For MoS2 (R3m), runs with PET-OMat-S+D3(BJ) in UPET were used to locate the strain along [0001] under uniaxial stress that gives a volume per atom of 17.31 Å³ ± 0.02 Å³. Results exist for the settings -1, 0, +1 and +2 % only. Intermediate settings were not computed.

The search begins at 0 %, where the result is 17.45 Å³.

As stretching a crystal usually gives it more volume, and the value obtained so far was too high, the search continued with -1 %. The result was 17.31 Å³.

With this result the target of 17.31 Å³ is met within the tolerance, and the search ends.